**A target density among crystals that contain oxygen**

Among 11 crystals that contain oxygen, the task is to identify a crystal whose density equals 6.720 g/cm³ within 0.200 g/cm³. Each candidate in turn is calculated with rev-vdW-DF2 in CP2K. The mean atomic mass of every candidate is already known and is listed in the following table.

```
candidate            mean atomic mass (u)
HfTiPb2O6 (I4mm)                       74
Cd2SO (P3m1)                           68
Si2GeO6 (C2)                           25
LiTlO2 (I4_1/amd)                      61
Sr2TaGaO6 (Fm-3m)                      52
Zr2SiGeO8 (I-4)                        34
SiO2 (Cc)                              20
SrTiO3 (Amm2)                          37
KNaNb2O6 (P4/mmm)                      34
Na2O (antifluorite)                    21
WMoO6 (Imma)                           47
```

Among crystals that contain oxygen, earlier results show that those with a higher mean atomic mass mostly also have a higher density. This trend guided the choice of candidates.

The search begins with SrTiO3, for which the calculation gives 5.010 g/cm³. Since the result lies below the target, the next candidate should have a higher mean atomic mass. This is Sr2TaGaO6, with 52 u, and its calculation gives 6.939 g/cm³. By a linear estimate from the last two runs, the target lies at a mean atomic mass of about 50 u. The calculation for the nearest remaining candidate, WMoO6 with 47 u, gives 5.526 g/cm³. Within the three runs that were made, no crystal reached the target. The remaining window for the mean atomic mass, bounded by 47 u below and 52 u above, follows from the results and from the rule that directed the search, and none of the untried candidates lies inside it. The nearest value obtained was that of Sr2TaGaO6, 6.939 g/cm³.